Target: a mean nearest-neighbour distance of 2.684 Å for CrRe2 (P-3m1), with a tolerance of 0.005 Å. We vary the biaxial strain in the (10-10) plane and calculate each case with PBE in GPAW. Any run has to use one of -2.4, -1.2, 0, +1.2 and +2.4 %. Settings in between are not available.

The first run, at 0 %, gives 2.653 Å. The value so far is too low. Since stretching a crystal usually moves its atoms apart, the next setting to try is +2.4 %, and it gives 2.684 Å. That is within the tolerance, so the search stops here.